I search for the strain along [001] under uniaxial stress at which the volume per atom of Ge (diamond) comes to 24.45 Å³, accepting a deviation of 0.01 Å³. Each run is a GFN1-xTB calculation in tblite. Only the following settings can be computed: 0, +0.5, +1 and +1.5 %.

A first run at 0 % yields 24.41 Å³. The result is too low. I know that stretching a crystal usually gives it more volume, so the next setting is +0.5 %. It gives 24.45 Å³. That is close enough to the target of 24.45 Å³, and I stop.